Among 14 films with (11-20) faces, a crystal with an ionisation energy of 5.03 eV is sought, with a tolerance of 0.06 eV. Each candidate is calculated in turn, using revPBE in SIESTA. Structural relaxation preceded these calculations and was done with PBEsol.

Earlier calculations give the band gap of every candidate. These values are collected in the table below.

<table>
<tr><th>candidate</th><th>crystal structure</th><th>film</th><th>band gap (eV)</th></tr>
<tr><td>In2AsN(11-20)</td><td>P3m1</td><td>7.7 Å</td><td>0.494</td></tr>
<tr><td>ScAlInN3(11-20)</td><td>P3m1</td><td>7.8 Å</td><td>0.392</td></tr>
<tr><td>Si5Sn(11-20)</td><td>P3m1</td><td>4.0 Å, H-capped</td><td>2.156</td></tr>
<tr><td>ZnHgTeSe(11-20)</td><td>R3m</td><td>8.6 Å</td><td>1.320</td></tr>
<tr><td>CdHgTeS(11-20)</td><td>R3m</td><td>4.4 Å</td><td>2.110</td></tr>
<tr><td>ScAlN2(11-20)</td><td>P3m1</td><td>6.7 Å</td><td>2.452</td></tr>
<tr><td>MoSi3C4(11-20)</td><td>P3m1</td><td>4.6 Å</td><td>0.179</td></tr>
<tr><td>InCuO2(11-20)</td><td>R-3m</td><td>5.0 Å</td><td>0.425</td></tr>
<tr><td>Cd3TeSeS(11-20)</td><td>P3m1</td><td>4.3 Å</td><td>2.382</td></tr>
<tr><td>B2PN(11-20)</td><td>P3m1</td><td>5.8 Å</td><td>0.887</td></tr>
<tr><td>GeTe(11-20)</td><td>R3m</td><td>12.5 Å</td><td>0.631</td></tr>
<tr><td>GaAlN2(11-20)</td><td>P3m1</td><td>9.4 Å</td><td>2.485</td></tr>
<tr><td>ZrZnO3(11-20)</td><td>R3c</td><td>10.6 Å</td><td>3.390</td></tr>
<tr><td>AgInTe2(11-20)</td><td>R3m</td><td>6.6 Å</td><td>0.187</td></tr>
</table>

Earlier results for films with (11-20) faces point to a relation between band gap and ionisation energy. A larger band gap mostly comes with a higher ionisation energy. The search is guided by this relation.

CdHgTeS(11-20) is calculated first. The result is 5.36 eV. The result is above the target. The next candidate, ZnHgTeSe(11-20), has a smaller band gap of 1.320 eV and gives 5.26 eV. Since the result is too high, B2PN(11-20) is chosen next for its smaller band gap of 0.887 eV. It yields 5.09 eV. The target was 5.03 eV, and this result lies within the tolerance. This crystal is therefore the one that was sought.